At what biaxial strain in the (110) plane does the mean nearest-neighbour distance of AlCuS2 (I-42d) come to 2.287 Å? A result within 0.002 Å is accepted, and each run is made with PBEsol in the unnamed plane-wave code. The settings at which a calculation may be performed are restricted to -3, -1.5, 0, +1.5 and +3 %.

At 0 %, the calculation yields 2.269 Å.
The next setting is fixed by the observation that stretching a crystal usually moves its atoms apart. As the present value is too low, the run is made at +3 %. It gives 2.286 Å.
The required value, 2.287 Å, is reproduced within the tolerance, and the search is concluded.